The aim is a minimum direct gap of 2.459 eV (tolerance 0.010 eV) for SnS2 (Fd-3m), to be reached by varying the shear strain between [001] and [110]. Calculations use DD-r2SCANH in VASP 6.6.1. These calculations start from structures relaxed with HSE06. Calculations are available only at 0, +1.2, +2.4 and +3.6 %.

We start at 0 % and obtain 2.520 eV. The first run used a setting at one end of the available range and gave a value above the target, so only settings on one side remain. The next run, at +2.4 %, gives 2.428 eV. From a straight line through the last two runs, the target lies near +1.6 %. Running at the nearest setting, +1.2 %, yields 2.480 eV. The target of 2.459 eV is bracketed by the neighbouring settings +1.2 % and +2.4 %, and no setting lies in between. Of the two, +1.2 % comes closer with 2.480 eV, still outside the tolerance. Linear interpolation suggests about +1.7 %.